Setting share of Ge replaced by Sn to reach a given density in Ge3N4 (P6_3/m)

At which share of Ge replaced by Sn does Ge3N4 (P6_3/m) have a density of 5.54 g/cm³, within 0.03 g/cm³? To be answered by r2SCAN calculations in the unnamed code. Runs are available only at 0, 33.3, 66.7, 83.3 and 100 %.

The first calculation, at 83.3 %, gives 5.84 g/cm³.

Above target, direction unknown from one point. Second run at 100 % gives 5.87 g/cm³.

Reverse direction, to 66.7 %: 5.72 g/cm³.

From a linear fit to the last two runs, target near 27 %. Closest setting 33.3 % gives 5.54 g/cm³.

That meets the tolerance. No further runs needed.